## On the biaxial strain in the (0001) plane required for a given mean nearest-neighbour distance in Zn3Cd5Se7S (R3m)

The question addressed here is what biaxial strain in the (0001) plane gives Zn3Cd5Se7S (R3m) a mean nearest-neighbour distance of 2.507 Å, allowing a deviation of 0.001 Å. It is answered by calculations with Stillinger-Weber in LAMMPS 22 Jul 2025. Results can be obtained at -3.6, -2.4, -1.2 and 0 %, but not at intermediate or further settings.

Starting at 0 %, the calculation returns 2.516 Å.

So far the value is too high. It is known that stretching a crystal usually moves its atoms apart. The search therefore continues with -2.4 %, and the result is 2.497 Å.

From a linear estimate based on the last two runs, about -1.1 % is expected to give the target. The calculation is therefore run at -1.2 % and returns 2.507 Å.

The result is within the tolerance, so no further runs are needed. The search required three runs in total.